Target: a formation energy of -2.380 eV/atom (within 0.060 eV/atom) for SiO2 (P4_12_12). The share of Si replaced by Ge is varied and each setting is calculated with r2SCAN in VASP 6.6.1. The entries for this crystal cover 0, 25, 50, 75 and 100 % and no other settings.

The first run, at 100 %, gives -1.770 eV/atom. Because the first run, at the end of the range, gave too high a value, all remaining candidates lie on one side. The next is 75 %, with a result of -2.083 eV/atom. A straight line through the last two runs reaches the target at about 51 %. The nearest available setting, 50 %, gives -2.397 eV/atom. The result lies within the tolerance, and the search stops here.